# Screening of crystals that contain rubidium for a target value of band gap

This search concerns 12 crystals that contain rubidium, of which one with a band gap within 0.3 eV of 4.7 eV is to be found. Each candidate is evaluated separately in VASP with LAK. These calculations start from structures relaxed with a different method, PBE.

The table below lists the candidates together with their mean atomic mass, which is available beforehand.

```json
[
  {"candidate": "RbAu2Br3 (Cmcm)", "mean atomic mass (u)": 119.9},
  {"candidate": "RbAlF4 (P4/mbm)", "mean atomic mass (u)": 31.4},
  {"candidate": "RbCd3HgAs3 (Pmm2)", "mean atomic mass (u)": 106.0},
  {"candidate": "RbTlF4 (P4/mbm)", "mean atomic mass (u)": 61.0},
  {"candidate": "RbHg4As3 (P4/mmm)", "mean atomic mass (u)": 139.1},
  {"candidate": "RbClO3 (R3m)", "mean atomic mass (u)": 33.8},
  {"candidate": "Rb2Pd3Te4 (Fddd)", "mean atomic mass (u)": 111.2},
  {"candidate": "CsRbSn2Br6 (P4/mmm)", "mean atomic mass (u)": 93.5},
  {"candidate": "RbBF4 (P4/mbm)", "mean atomic mass (u)": 28.7},
  {"candidate": "RbAg3O2 (P-3m1)", "mean atomic mass (u)": 73.5},
  {"candidate": "CsRbICl (R3m)", "mean atomic mass (u)": 95.2},
  {"candidate": "Rb4Au7Sn2 (R-3m)", "mean atomic mass (u)": 150.6}
]
```

Among crystals that contain rubidium, a higher mean atomic mass has mostly been found together with a smaller band gap in earlier results, and the search is guided accordingly. A first calculation for RbCd3HgAs3 gave a band gap of 0.2 eV. As the last result is too low, RbClO3, with a lower mean atomic mass (33.8 u), was calculated next and gave 5.9 eV. Joining the last two results by a straight line, the target corresponds to a mean atomic mass of approximately 49.0 u. The calculation for RbTlF4, the nearest remaining candidate at 61.0 u, gave 2.7 eV. After three runs, the search was concluded. According to the guiding rule and the values computed so far, a suitable crystal would be expected to have a mean atomic mass in the range from 33.8 u to 61.0 u. None of the remaining candidates lies in this range. Of the crystals examined, RbClO3 came closest, with 5.9 eV.